Runs with PBEsol in Quantum ESPRESSO were made to find the strain along [001] under uniaxial stress at which SrTi2PbO6 (I4mm) had a mean nearest-neighbour distance of 2.0500 Å, within 0.0009 Å. Calculations could be carried out only at -2.25, -1.5, -0.75 and 0 %.

At 0 %, the first run gave 2.0322 Å.
The first run sat at one end of the range of settings and fell short of the target. With settings left on one side only, −0.75 % was chosen next. It gave 2.0369 Å.
A straight line through the last two runs reached the target at about −2.84 %. The nearest setting available was −2.25 %, which gave 2.0495 Å.
This met the tolerance, and no further runs were needed. In total, three runs were made.